# Mean nearest-neighbour distance of InCuO2 (P6_3/mmc) and the pressure required for a given value

The mean nearest-neighbour distance of InCuO2 (P6_3/mmc) is to be brought to 1.9008 Å, within 0.0010 Å, by adjusting the pressure. Each run is a PET-MAD-S 1.6+D3(BJ) calculation in UPET 0.3.1. Only the settings 0, 2, 4 and 8 GPa may be used for the runs.

The first calculation, at 0 GPa, yields 1.9130 Å. The last value was too high, and pressure usually brings the atoms closer together. Accordingly, 4 GPa is tried next and yields 1.9003 Å. This falls within the tolerance of the target, so the search ends. An interpolation between the runs places the exact value of 1.9008 Å at about 3.84 GPa.